Which of 12 crystals of space group Immm that contain oxygen has a transverse speed of sound of 3.31 km/s, to within 0.07 km/s? We calculate the transverse speed of sound with SevenNet-l3i5 in SevenNet, one candidate at a time. Each candidate's mean atomic mass is already available. The table below collects these values.

```
candidate      mean atomic mass (u)
SiGe2SnO8                      35.0
TiSiSn2O8                      36.8
Hf2SiSnO8                      52.6
Zr2NbO6                        41.3
CaHf4Zn2SnO12                  59.8
Hf3WO8                         70.6
Ru3WO8                         51.3
MoPb3O8                        70.5
Ti2NbWO8                       41.7
Ca2Hf4ZnSnO12                  58.5
Na2CrO2                        26.0
Ti2SiGeO8                      27.0
```

We let earlier results for crystals of space group Immm that contain oxygen guide the choice. In those, a higher mean atomic mass mostly came with a lower transverse speed of sound.

Our first candidate, CaHf4Zn2SnO12, has a transverse speed of sound of 3.11 km/s.

Too low, then, and so the next candidate should have a lower mean atomic mass. We take Ca2Hf4ZnSnO12 (58.5 u) and find 3.29 km/s.

This is the crystal we were looking for, and the search ends here after two runs.